## The Debye temperature of crystals that contain hydrogen and the selection of a candidate

To find which of 12 crystals that contain hydrogen reaches a Debye temperature of 350.96 K within 20.00 K, the candidates are calculated one by one with PET-OMAD-S in UPET 0.3.1.

Listed in the following table is the mean nearest-neighbour distance of each candidate, as obtained in earlier calculations.

| candidate | structure | mean nearest-neighbour distance (Å) |
|---|---|---|
| ZrH2 | I4/mmm | 2.06 |
| K4HI3 | Pm-3m | 3.43 |
| NiH | rock salt | 1.84 |
| K2HCl | P4/mmm | 3.03 |
| LuTiH4 | P4/mmm | 1.96 |
| Ba3Al3SiGe2H3 | R3 | 2.15 |
| YHO2 | Pmn2_1 | 1.46 |
| LiNiH2 | P4/mmm | 1.80 |
| Na3LiH8N4 | C2 | 1.36 |
| Sr4H4Br3Cl | I4mm | 2.69 |
| BaAlSiH | P3m1 | 2.14 |
| CsH | rock salt | 3.13 |

Within crystals that contain hydrogen, earlier results show that the Debye temperature is mostly lower where the mean nearest-neighbour distance is larger. This tendency guides the selection. Starting with LuTiH4, the calculation gives 453.48 K. The result is too high, so the next candidate should have a larger mean nearest-neighbour distance: Ba3Al3SiGe2H3, at 2.15 Å, which gives 339.41 K. With this result inside the tolerance, the search among crystals ends after two runs.